Which of 12 crystals that contain chromium has a maximum zone-centre phonon frequency without LO shift of 269.24 cm⁻¹, within 20.00 cm⁻¹? The maximum zone-centre phonon frequency without LO shift was calculated for one candidate at a time with PET-OMat-S in UPET 0.3.1. For each candidate, the bulk modulus has already been calculated. These values are collected below.

```
candidate,structure,bulk modulus (GPa)
Ti4Cr2CN,P-3m1,179.32
Cr5Ni,Cmmm,164.44
HfCrN2,P4/mmm,220.01
HfTi2CrN4,Cmmm,263.95
CrCuAsI,R3m,50.93
Ti6CrSiC4,P-6m2,199.97
VCr,CsCl type,206.48
Ta3CrCN3,Pm,323.87
LaCrGe2,Cmcm,76.71
TiCrSiC3,P3m1,167.20
ZrCrCN,P4/mmm,211.66
CrRuB8,P2/m,262.14
```

Within crystals that contain chromium, the bulk modulus and the maximum zone-centre phonon frequency without LO shift have mostly risen together in earlier results, those with a higher bulk modulus having a higher maximum zone-centre phonon frequency without LO shift. The next candidate is chosen accordingly. For ZrCrCN, the first candidate, the calculated maximum zone-centre phonon frequency without LO shift is 597.88 cm⁻¹. The value lies above the target. LaCrGe2, whose bulk modulus is lower at 76.71 GPa, is therefore calculated next and gives 263.68 cm⁻¹. This is the crystal that was looked for, and the search concludes after two runs.